### ScGa2Mo (Pmm2): setting the volume per atom by biaxial strain in the (001) plane

The question is which biaxial strain in the (001) plane brings the volume per atom of ScGa2Mo (Pmm2) to 17.21 Å³, within 0.03 Å³. Calculations with PBE in VASP answer it. The set of possible settings is limited to -1, 0, +1 and +2 %.

Starting at +1 % yields 17.60 Å³. The value so far is too high. It is known that stretching a crystal usually gives it more volume. This points to 0 %. The run there gave 17.40 Å³. A straight line through the last two runs reaches the target near -0.9 %. The nearest available setting is -1 %. It gives 17.22 Å³. This is close enough to 17.21 Å³. The search is complete.